## Locating the wanted formation energy among crystals of space group Cmcm

Goal: a formation energy of -0.83 eV/atom, within 0.07 eV/atom, among 8 crystals of space group Cmcm. One candidate per run, calculated with r2SCAN in the unnamed plane-wave code. The table lists the mean nearest-neighbour distance for each candidate, taken from earlier calculations.

| candidate | mean nearest-neighbour distance (Å) |
|---|---|
| CaSO4 | 1.6238 |
| VCo2SiGe | 2.3276 |
| CaSeO4 | 1.7593 |
| K2PbO3 | 2.2626 |
| AlSb | 2.7394 |
| Hf3Co2Si3 | 2.4332 |
| CaTeO4 | 1.8998 |
| Ti2Ta | 2.7732 |

In earlier results on crystals of space group Cmcm, mean nearest-neighbour distances and formation energies mostly rise together, a larger mean nearest-neighbour distance going with a higher formation energy. The search relies on this.

Run 1: CaSeO4, giving -1.81 eV/atom.

Since the value is too low, the next candidate is K2PbO3, whose mean nearest-neighbour distance is larger (2.2626 Å). Result: -1.36 eV/atom.

Too low. A candidate with a larger mean nearest-neighbour distance is next, Hf3Co2Si3 (2.4332 Å), which gives -0.82 eV/atom.

This crystal is the match, found after three runs.